**Finding the biaxial strain in the (010) plane that gives HfSnO4 (Cmmm) a target mean nearest-neighbour distance**

Using VASP at the PBEsol level, we search for the biaxial strain in the (010) plane that brings the mean nearest-neighbour distance of HfSnO4 (Cmmm) to 2.0803 Å within 0.0010 Å. The accessible settings are limited to -0.8, 0, +0.8 and +1.6 %.

We start at 0 % and obtain 2.0729 Å. Physical reasoning sets the next step: stretching a crystal usually moves its atoms apart. As the value is too low, the search continues at +1.6 % and obtains 2.0857 Å. A straight line through the last two runs reaches the target near +0.92 %. The nearest available setting, +0.8 %, gives 2.0809 Å. Since this matches the target of 2.0803 Å within the tolerance, no further runs are needed.